The aim is to find the share of P replaced by Sb that gives AlP (zinc blende) a lattice parameter a of 5.826 Å, within 0.040 Å. This is worked out with a series of calculations using PBE in VASP 6.6.1. Runs are possible at 0, 33.3, 50, 83.3 and 100 %, and at no other settings.

At 83.3 %, the first calculation comes out at 6.104 Å.

It is too high so far, but one run alone cannot tell us which way to move. A second run at 50 % gives 5.854 Å.

That is within the tolerance, so the search ends here after two runs.